Which of these 11 crystals of space group Cm has a volume per atom of 29.0 Å³, within 0.7 Å³? The volume per atom is calculated for one candidate at a time with r2SCAN+rVV10 in the unnamed code.

The mean atomic mass of each candidate is known in advance and listed here.

\begin{tabular}{lr}
\hline
candidate & mean atomic mass (u) \\
\hline
Ge7SnTe4 & 95 \\
ScGaO3 & 33 \\
Al4CoPd4 & 66 \\
WMoTe4 & 132 \\
TaWS4 & 82 \\
Ga3In3TeSe5 & 90 \\
Mo4Te5S3 & 93 \\
NbMoSi3C5 & 33 \\
GeSnPb6Se8 & 129 \\
Al3B4N7 & 16 \\
Y2TiSiO7 & 33 \\
\hline
\end{tabular}

Among crystals of space group Cm, a higher mean atomic mass has mostly gone with a larger volume per atom in earlier results. That guides the choice here.

The first candidate is Y2TiSiO7. Its volume per atom comes out at 13.7 Å³.

The result is too low. We move to Ge7SnTe4, whose mean atomic mass is higher at 95 u, and get 28.7 Å³.

That fits the target of 29.0 Å³. The crystal is found after two runs.